Finding the biaxial strain in the (0001) plane that gives TaSiC2 (P3m1) a chosen Fermi velocity

Which biaxial strain in the (0001) plane gives TaSiC2 (P3m1) a Fermi velocity of 3.383 ×10⁵ m/s within 0.001 ×10⁵ m/s? Runs with PBE in CP2K 2026.2 answer this. Of all settings, only 0, +1.5, +3 and +4.5 % can be used for runs.

At +4.5 %: 3.385 ×10⁵ m/s. With the value from the extreme setting too high, the search moves inward to +3 %, which gives 3.380 ×10⁵ m/s. Between +3 % and +4.5 % the result passes 3.383 ×10⁵ m/s, but neither setting is close enough. Best available: +4.5 %, 3.385 ×10⁵ m/s. Estimated crossing by linear interpolation: about +3.9 %.